## Search over shear strain between [001] and [010] for a prescribed mean nearest-neighbour distance of GeO2 (Pbcn)

The question is at which shear strain between [001] and [010] the mean nearest-neighbour distance of GeO2 (Pbcn) equals 1.840 Å, to within 0.001 Å. It is answered by rigid-ion Morse calculations carried out in LAMMPS. Runs are available only at the following settings: 0, +1.8, +3.6 and +5.4 %.

Starting at 0 %, the result is 1.848 Å. Run 1 was made at an extreme setting, and its result was too high. The search therefore continues on one side only, with +1.8 %. Result: 1.845 Å. From a linear estimate the target lies at about +4.8 %. At +5.4 %, the nearest available setting, the value is 1.833 Å. The last two results, joined by a straight line, put the target near +3.3 %. The run is made at +3.6 %, the closest available setting, and gives 1.840 Å. This is within the tolerance, and the search ends.